For NiCu7Ag2Pt2 (Pmmm), the pressure was sought at which the change in volume per atom equalled -5.89 % to within 0.30 %. The change in volume per atom was calculated with EAM using LAMMPS. The calculations were restricted to 4, 8, 12 and 16 GPa, and no other settings were available.

The initial setting was 16 GPa, for which -9.88 % was obtained.

Because the opening run sat at an extreme of the range and its result fell short of the target, the search continued from the one side left open. Setting 8 GPa was tried next and yielded -5.90 %. This value satisfied the tolerance set for the target, and the search finished after two runs in total.